Here the task is to pick, out of 12 crystals of space group C2/m, one whose band gap is 4.51 eV, within 0.10 eV. Each candidate is run separately with PBEsol in Quantum ESPRESSO 7.5. Before these runs, all structures were relaxed with PBE. The mean atomic mass is already known for every candidate, as listed below.

```
candidate,mean atomic mass (u)
TaSbO5,55
Hf3SiO8,58
In3Au5O4,116
In3Ag5O4,79
In3Cu5O4,61
Li2CO3,12
ZrHfCo4Si4,62
YSc2N3,37
LaNbPb2O6,74
Mg3Sn2PbSe6,83
TiO2,27
NiH4Cl2O2,18
```

Earlier results for crystals of space group C2/m show that those with a higher mean atomic mass mostly have a smaller band gap, which helps guide the choice.

First up is ZrHfCo4Si4, which gives 0.00 eV.

With the last result too low, Li2CO3 follows (mean atomic mass 12 u, which is lower), and it gives 4.44 eV.

It falls within the tolerance, so the crystal has been found.